Target: a density of 6.731 g/cm³ for WMoS4 (P-6m2), to within 0.009 g/cm³, by varying the pressure. Calculations were done with LDA in VASP. Calculations can only be run at the following settings: 0, 0.5, 1 and 1.5 GPa.

The first run, at 0 GPa, gives 6.603 g/cm³. So far the result is too low, and pressure raises the density. That points to 1 GPa, which gives 6.732 g/cm³. With 6.732 g/cm³ at 1 GPa, the target of 6.731 g/cm³ is met after two runs. An interpolation puts exactly 6.731 g/cm³ at about 0.992 GPa.